The search concerned ThBi2 (P4/nmm): at which pressure would its density be 11.4 g/cm³, within 0.1 g/cm³? It was carried out with PET-OMat-S in UPET. Calculations could be performed at 0, 1, 2 and 4 GPa, and at these settings alone.

The first run, at 1 GPa, gave 11.2 g/cm³. The current result was too low. As pressure raises the density, the setting was moved to 4 GPa, where the value came out at 11.7 g/cm³. A straight line through the last two runs reached the target at about 2.2 GPa. The nearest available setting was 2 GPa, which gave 11.4 g/cm³. The result was therefore close enough to the target of 11.4 g/cm³, and no further runs were made.